# Search among crystals of three elements for a target mean nearest-neighbour distance

This section searches 9 crystals of three elements for a mean nearest-neighbour distance of 2.2869 Å ± 0.0200 Å. Calculations use r2SCAN+D3(BJ) in VASP, one candidate at a time.

Mean atomic mass of the candidates, known in advance:

| candidate | structure | mean atomic mass (u) |
|---|---|---|
| MgSnN2 | P-6m2 | 43 |
| ZrTeS2 | Pm | 71 |
| Sn2Se3S | P-3m1 | 84 |
| BiSb3Te6 | Pm | 134 |
| GeSeS | Pc | 61 |
| W2Se3S | P-6m2 | 106 |
| Si2Ge5Sn | P3m1 | 67 |
| TaNbS4 | P-3m1 | 67 |
| Be4I5Br3 | P1 | 76 |

Trend used for selection, valid for crystals of three elements: a higher mean atomic mass usually goes with a larger mean nearest-neighbour distance, according to earlier results.

First calculated: ZrTeS2, with a mean nearest-neighbour distance of 2.5182 Å.

Too high. Next candidate with a lower mean atomic mass: MgSnN2 (43 u), result 2.1261 Å.

Linear estimate from the last two results: mean atomic mass ≈ 54 u. Nearest remaining candidate: GeSeS (61 u), result 2.2739 Å.

The result matches 2.2869 Å, so this crystal is the one sought. The search ends after three runs.